## Crystals of space group P4/mmm screened by longitudinal speed of sound

Target: a longitudinal speed of sound of 3.853 km/s within 0.200 km/s. Candidates: 13 crystals of space group P4/mmm. Calculations: MACE-MPA-0, MACE 0.3.16, one at a time.

Earlier calculations give the following values of mean nearest-neighbour distance for the candidates.

```
candidate  mean nearest-neighbour distance (Å)
Ti2CoMo                                  2.645
La2NiSiO6                                2.001
TaAlPt2                                  2.680
FeNiO2                                   2.155
SrMgTe2                                  3.208
Ca2ZrHfO6                                2.228
Ba2SrBiP                                 3.221
LuAl2BiO6                                2.007
VNiPt                                    2.418
Sc2PBr3                                  2.664
ZrTaPb2O6                                2.224
Li2IBr                                   2.880
Hf2MnNi                                  2.727
```

The choice is guided by earlier results for crystals of space group P4/mmm, in which those with a larger mean nearest-neighbour distance mostly have a lower longitudinal speed of sound. First candidate: Ba2SrBiP, with a longitudinal speed of sound of 3.104 km/s. Below the target, so the choice moves to a smaller mean nearest-neighbour distance. SrMgTe2 (3.208 Å) gives 3.859 km/s. This crystal is the one sought, and the search ends.